Calculations with MACE-MPA-0 in MACE 0.3.16 are used to locate the biaxial strain in the (001) plane at which the mean nearest-neighbour distance of SrF2 (fluorite) equals 2.559 Å to within 0.001 Å. Runs are available only at 0, +0.5, +1 and +1.5 %.

The first run, at 0 %, gives 2.547 Å.

Because stretching a crystal usually moves its atoms apart, a value that is too low calls for a move toward +1 %. That run gives 2.559 Å. The value falls inside the tolerance, and the search ends here.